We want the pressure that brings the density of PbTiO3 (cubic perovskite) to 8.220 g/cm³. A deviation of up to 0.030 g/cm³ is accepted. The runs use PBE, in VASP 6.6.1. Runs are only possible at 0, 4, 8 and 16 GPa.

At 0 GPa, the starting point, the value is 8.051 g/cm³. The current value is too low. It is known that pressure raises the density. This points towards 4 GPa, which gives 8.230 g/cm³. The result falls within the tolerance. No further runs are needed.